We look for the biaxial strain in the (10-10) plane that brings the mean nearest-neighbour distance of Y2GaInO6 (P-6m2) to 2.0846 Å, allowing a deviation of 0.0010 Å. Each run uses SevenNet-0 in SevenNet. Only the settings -1, -0.5, 0, +0.5 and +1 % are available for the runs, so the answer has to be one of these.

At 0 %, the first calculation gives 2.0864 Å. It is known that stretching a crystal usually moves its atoms apart. Since the value so far is too high, this points the search toward -0.5 %, and that setting gives 2.0815 Å. No setting meets the target. The target of 2.0846 Å falls between the results for -0.5 % and 0 %, two neighbouring settings, yet both miss it by more than the tolerance. The nearest result comes from 0 %, at 2.0864 Å, and a straight line between the two gives roughly -0.18 %.